# A crystal of specified maximum zone-centre phonon frequency without LO shift from crystals of the CsCl type

Which of 11 crystals of the CsCl type has a maximum zone-centre phonon frequency without LO shift of 285.8 cm⁻¹, within 8.0 cm⁻¹? The maximum zone-centre phonon frequency without LO shift is calculated with LDA in VASP, one candidate at a time.

Earlier calculations provide the volume per atom of every candidate, listed below.

```
candidate  volume per atom (Å³)
YTl                       25.21
CoSi                      10.21
LaHg                      27.46
AlRh                      12.88
OsSi                      12.60
LuMg                      23.77
CsCl                      31.41
MgAg                      17.00
MnAg                      14.93
TmZn                      20.41
BePd                      10.71
```

In earlier results for crystals of the CsCl type, the maximum zone-centre phonon frequency without LO shift is mostly lower where the volume per atom is larger. Candidates are chosen accordingly. Starting with LuMg gives 233.2 cm⁻¹. Too low. Next is TmZn, whose volume per atom is smaller at 20.41 Å³, giving 145.7 cm⁻¹. The result for TmZn moved away from the target, against the rule of thumb, so volume per atom is not all that counts. The search goes on. To bring the value up, CoSi with a smaller volume per atom (10.21 Å³) is calculated next: 286.0 cm⁻¹. The result is within the tolerance, and this crystal is the one sought.